The goal is a maximum zone-centre vibration frequency of 429.1 cm⁻¹, within 3.0 cm⁻¹, for WSe2 (single layer). The setting to adjust is the share of Se replaced by S, and each run uses PBE in CP2K 2026.2. The settings that can be run are 0, 33.3, 50, 83.3 and 100 %, and nothing in between.

A first calculation at 33.3 % yields 388.1 cm⁻¹. At this point the result is too low, but one run cannot show the direction. A second run at 50 % yields 402.8 cm⁻¹. Taking a straight line through the last two points, the target falls at about 80 %. Running at the nearest setting, 83.3 %, gives 420.0 cm⁻¹. Since the last step did not go far enough, we continue to 100 % and get 428.1 cm⁻¹. Since this is within the tolerance, no further runs are needed. In total the search took four runs.